**A worked search: matching a target ionisation energy among films that contain arsenic**

Which of 15 films that contain arsenic has an ionisation energy of 5.034 eV, within 0.050 eV? We calculate the ionisation energy with PBEsol in the unnamed code, one candidate at a time.

Here is the mean nearest-neighbour distance for each candidate, as found in earlier calculations.

```
candidate,crystal structure,film,mean nearest-neighbour distance (Å)
GaInAs2(11-20),P3m1,10.4 Å,2.501
Ga3Sb2As(110),Cmc2_1,8.3 Å,2.494
Sc5Al5In10As4N16(010),–,"8 Å, As at the surface",2.031
Ga3SbAsP(11-20),P3m1,4.1 Å,2.388
Ga4SbAsP2(11-20),R3m,10.0 Å,2.401
Cs4CdAsP(11-20),R3m,12.4 Å,3.024
Ga2InSb2As(11-20),P3m1,8.6 Å,2.585
Al3InBAs5(11-20),R3m,5.9 Å,2.322
CdGeAs2(110),I-42d,8.4 Å,2.460
Ga2SbAs(11-20),–,"8 Å, As at the surface",2.491
BaCd2As2(10-11),P-3m1,13.9 Å,2.779
Al3BiAs2(100),I-4m2,8.3 Å,2.493
AlAuAsBr(010),Cc,22.8 Å,2.436
BaMg2As2(11-20),P-3m1,6.7 Å,2.754
Al5SbAs3P(11-20),R3m,8.1 Å,2.432
```

A useful pattern from earlier results: among films that contain arsenic, a larger mean nearest-neighbour distance mostly comes with a lower ionisation energy. We will use this as a guide.

To begin, we take AlAuAsBr(010), which gives 5.199 eV. Too high. The next candidate should have a larger mean nearest-neighbour distance, so we take Ga2SbAs(11-20), at 2.491 Å, and get 4.734 eV. Too low. The next candidate should have a smaller mean nearest-neighbour distance, so we take CdGeAs2(110), at 2.460 Å, and get 4.985 eV. This is within the tolerance of the target, so this crystal is the one we were looking for.